This entry searches 13 crystals of space group F-43m for one with a longitudinal speed of sound of 2.3 km/s, within 0.2 km/s. Candidates are calculated one by one with SevenNet-0 in SevenNet.

Earlier calculations give the volume per atom of each candidate:

```
candidate   volume per atom (Å³)
ZnIn4CdO8                  13.90
TaNbMn4                    13.29
InCu4Ag                    14.44
TiNbCo4                    12.53
RbKHfCl6                   30.39
NbCo4W                     12.47
TiNiWMo                    14.63
V4GaTe8                    27.45
MgAl4CdO8                  10.31
TiNbRhMo                   15.92
LaScAl4                    20.49
BaNaHfNbO6                 13.91
HfNbFe4                    13.81
```

For crystals of space group F-43m, earlier results indicate that the longitudinal speed of sound is mostly lower where the volume per atom is larger. The search uses this to decide which candidate to try.

Run 1 is TiNiWMo. Its longitudinal speed of sound comes out as 5.1 km/s. The result is above the target. V4GaTe8 has a larger volume per atom (27.45 Å³) and is tried next. It gives 2.2 km/s. That matches 2.3 km/s. Search done after two runs.